Selection of crystals that contain hydrogen by band gap

This memo describes a search among 14 crystals that contain hydrogen for one with a band gap of 7.00 eV, within 0.20 eV. Candidates are calculated one by one with HSE06 in VASP. Prior to these calculations, all structures were relaxed with PBEsol.

For all candidates, the mean atomic mass is available in advance, as given in the following table.

```
candidate,structure,mean atomic mass (u)
K2PtH4,I4/mmm,40
CaGeH6,R-3,15
KHCl2,I4/mcm,28
SrCaOsH6,F-43m,36
Pb2PH,P3m1,112
NaLi3H8N4,C2,7
LiAuH2S2,Pm,45
NaBH4,P4_2/nmc,6
LiH2ClO,Cmcm,12
Ca2FeH6,Fm-3m,16
AgH2ClO,Cmcm,32
Na2InH4ClO4,P4/nmm,22
TlHClF,Ima2,65
CaH2,Pnma,14
```

Earlier results for crystals that contain hydrogen show that those with a higher mean atomic mass mostly have a smaller band gap. This guides the choice of the next candidate.

For K2PtH4, the first candidate, the calculated band gap is 3.80 eV. Since the result falls short of the target, the next candidate should have a lower mean atomic mass. This is NaBH4 (6 u), which gives 7.54 eV. From a straight line through the previous two results, the target should lie at a mean atomic mass of about 11 u. The nearest remaining crystal, LiH2ClO at 12 u, gives 7.18 eV. This crystal matches the target of 7.00 eV within the tolerance. The search ends after three runs.